## Which of the crystals of the CsCl type has the elastic constant C11 we want

Our task is to find, among 16 crystals of the CsCl type, a crystal with an elastic constant C11 of 132 GPa, within 10 GPa. Each candidate gets its own PBEsol calculation in the unnamed code. Earlier calculations already give the formation energy of each candidate, so we list them here.

| candidate | formation energy (eV/atom) |
|---|---|
| HfCu | -0.094 |
| TaNb | 0.001 |
| ScRu | -0.496 |
| TiCo | -0.412 |
| ZnAg | -0.064 |
| SrCd | -0.316 |
| AlIr | -0.926 |
| GaIn | 0.052 |
| LaZn | -0.275 |
| ScAg | -0.307 |
| InPd | -0.530 |
| ThDy | 0.098 |
| LiAg | -0.187 |
| SrCa | 0.023 |
| CdAg | -0.078 |
| FePd | 0.115 |

If we look at earlier results for crystals of the CsCl type, a higher formation energy mostly comes with a lower elastic constant C11. We choose the next candidate with that in mind. First up is HfCu. It comes out at 156 GPa. The result is above the target, so we go for a higher formation energy. With TaNb, at 0.001 eV/atom, we get 273 GPa. With TaNb, we move further from the target instead of closer. So formation energy doesn't decide everything, and we go on. Since we're above the target, we try FePd, with its higher formation energy of 0.115 eV/atom. It gives 126 GPa. So this is the crystal we are looking for, and we stop after three runs.